**Which value of the share of Si replaced by Ge brings Si (diamond) to the wanted mean nearest-neighbour distance**

I wanted to find the share of Si replaced by Ge at which Si (diamond) has a mean nearest-neighbour distance of 2.464 Å (tolerance 0.005 Å), so I ran UPET 0.3.1 with PET-MAD-S 1.6 at several settings. Any run I do has to be at one of 0, 25, 62.5, 87.5 and 100 %, as no other settings are possible.

At 25 %, the first result was 2.371 Å. The value was below the target. Since a single run doesn't show the direction, I made a second one at 62.5 %, which gave 2.413 Å. The direction was right but the step too small, so the next run was at 100 %, which gave 2.463 Å. That falls within the tolerance, so I did not need further runs. It took three runs in all.